Which share of Zn replaced by Cd gives ZnTe (wurtzite) the wanted volume per atom

I want the share of Zn replaced by Cd at which ZnTe (wurtzite) has a volume per atom of 33.0 Å³, to within 0.3 Å³. To find it, I run PBEsol calculations in the unnamed code. Runs are only possible at 0, 16.7, 66.7, 83.3 and 100 %.

I start at 0 %, which gives 27.9 Å³. I began with the setting at the end of the range. The value there is too low, so the remaining candidates all lie on one side, and I continue with 66.7 %, which gives 31.9 Å³. From the last two points, a straight line gives roughly 85 %. The closest setting I can use is 83.3 %, and it gives 33.0 Å³. That is within tolerance: 83.3 % gives 33.0 Å³. I made three runs to get here.